**The pressure at which Si3N4 (I-43d) reaches a target density**

At which pressure does the density of Si3N4 (I-43d) come to 3.48 g/cm³? We accept results within 0.01 g/cm³. The calculations use PBE in Quantum ESPRESSO 7.5. Only the following settings are possible for the runs: 0, 5, 10, 15 and 20 GPa.

The first run is at 15 GPa. It gives 3.60 g/cm³. The result was too high, so the setting had to change. From physics, pressure raises the density. This points to 5 GPa, which gave 3.47 g/cm³. This is within the tolerance of the target, so the search ends. By interpolation between the runs, the exact target of 3.48 g/cm³ lies at about 5.77 GPa.